Searching crystals that contain tungsten for a crystal with a given Debye temperature

Among 9 crystals that contain tungsten, we look for a Debye temperature of 554.4 K within 10.0 K, running PBEsol calculations in the unnamed code for one candidate at a time. Earlier calculations give the volume per atom for each candidate, as the table lists.

```json
[
  {"candidate": "NiW3", "structure": "Cu3Au type", "volume per atom (Å³)": 14.4},
  {"candidate": "WPbO4", "structure": "I4_1/a", "volume per atom (Å³)": 14.8},
  {"candidate": "WSiGe", "structure": "F222", "volume per atom (Å³)": 14.1},
  {"candidate": "ZrVWC2", "structure": "R3m", "volume per atom (Å³)": 12.0},
  {"candidate": "NbAl6W", "structure": "P4/mmm", "volume per atom (Å³)": 15.3},
  {"candidate": "Ta3AgPtW3", "structure": "Pmmm", "volume per atom (Å³)": 16.3},
  {"candidate": "Ti6Co2NiW3", "structure": "Cmmm", "volume per atom (Å³)": 14.2},
  {"candidate": "Ti2CoW", "structure": "P4/mmm", "volume per atom (Å³)": 14.1},
  {"candidate": "Ir3Ru3W2", "structure": "P-6m2", "volume per atom (Å³)": 14.1}
]
```

Among crystals that contain tungsten, a larger volume per atom mostly goes with a lower Debye temperature, according to earlier results. The search uses this to pick candidates.

Our first calculation, for Ti2CoW, yields a Debye temperature of 362.3 K. To bring the value up, we take ZrVWC2, a crystal with a smaller volume per atom of 12.0 Å³. The result is 551.0 K. The search ends with ZrVWC2, which gives 551.0 K and meets the target.